### Candidate search for a given minimum direct gap among crystals that contain titanium

Which of 15 crystals that contain titanium has a minimum direct gap of 0.79 eV, within 0.10 eV? The minimum direct gap is calculated with r2SCAN in VASP 6.6.1 for one candidate at a time.

Earlier calculations give the following values of mean nearest-neighbour distance for the candidates.

<table>
<tr><th>candidate</th><th>structure</th><th>mean nearest-neighbour distance (Å)</th></tr>
<tr><td>Cs2TiI3Br3</td><td>R3m</td><td>2.9260</td></tr>
<tr><td>NaHfTiBiO6</td><td>F-43m</td><td>2.1178</td></tr>
<tr><td>Mg2TiGeO6</td><td>Cc</td><td>1.8166</td></tr>
<tr><td>ZrTiO4</td><td>Pmmn</td><td>1.9856</td></tr>
<tr><td>TiInAu</td><td>half-Heusler</td><td>2.7256</td></tr>
<tr><td>TiCdCu2Se4</td><td>I-42m</td><td>2.4490</td></tr>
<tr><td>LiTiSnBiO6</td><td>R3</td><td>2.0177</td></tr>
<tr><td>RbTiCuN2</td><td>P-4m2</td><td>2.2034</td></tr>
<tr><td>HfTiO4</td><td>C2/m</td><td>1.9032</td></tr>
<tr><td>HfTiGeO6</td><td>Imm2</td><td>2.0300</td></tr>
<tr><td>BaMgHfTiO6</td><td>F-43m</td><td>2.1432</td></tr>
<tr><td>ZrHfTi2O8</td><td>Cmmm</td><td>1.9897</td></tr>
<tr><td>Ca2TiPbO6</td><td>Amm2</td><td>2.0045</td></tr>
<tr><td>TiSi4C5</td><td>R3m</td><td>1.8986</td></tr>
<tr><td>Mg2HfTiO6</td><td>Fm-3m</td><td>2.0949</td></tr>
</table>

Guide for the choice: in earlier results on crystals that contain titanium, those with a larger mean nearest-neighbour distance mostly had a smaller minimum direct gap.

First candidate: Mg2HfTiO6. Its minimum direct gap is 1.92 eV. Above target. TiCdCu2Se4, whose mean nearest-neighbour distance is larger at 2.4490 Å, gives 0.83 eV. This crystal satisfies the search for 0.79 eV. Total: two runs.